**Finding the pressure that gives BaZrN2 (P4/nmm) a chosen lattice parameter a**

At which pressure does the lattice parameter a of BaZrN2 (P4/nmm) come to 4.136 Å? The tolerance is 0.006 Å. To answer this, I ran r2SCAN calculations in the unnamed code. The set of possible settings is 0, 4, 8, 12 and 16 GPa, and no others can be run.

A first run is made at 0 GPa. It gives 4.170 Å. So far the result is too high. Since pressure usually shortens the lattice parameters, the next setting should be 4 GPa. The run with 4 GPa gives 4.133 Å. This is within the tolerance. The search is complete.